We ask at which pressure the volume per atom of Ni2HN (P-4m2) reaches 8.114 Å³, within 0.030 Å³, and answer with PBE calculations in SIESTA. We restrict the search to 0, 4, 8 and 16 GPa, since these are the only settings at which a run is possible.

At 0 GPa, our first run yields 8.434 Å³. So far the result is too high. We know that pressure lowers the volume per atom. This points us to 4 GPa, and the run there gives 8.215 Å³.

We are moving toward the target, but too slowly. A run further on, at 8 GPa, gives 8.053 Å³. We find no setting within the tolerance. The results for 4 GPa and 8 GPa enclose the target, 8.114 Å³, and 8 GPa lies closest at 8.053 Å³. Drawing a straight line between the two, we estimate the target at about 6.5 GPa.